Using LAMMPS with rigid-ion Morse, I searched for the biaxial strain in the (001) plane at which the volume per atom of Ca2GeO4 (I4/mmm) comes to 11.82 Å³, within 0.02 Å³. Calculations were possible at -1.5, -0.75, 0, +0.75 and +1.5 %, and at no other settings.

The first calculation, at 0 %, gives 11.73 Å³.

The value so far is too low. Since stretching a crystal usually gives it more volume, the next run goes to +1.5 %, which gives 11.93 Å³.

A straight line through the last two runs reaches the target at about +0.68 %. The nearest available setting is +0.75 %, which gives 11.83 Å³.

Close enough to the target of 11.82 Å³. Done after three runs.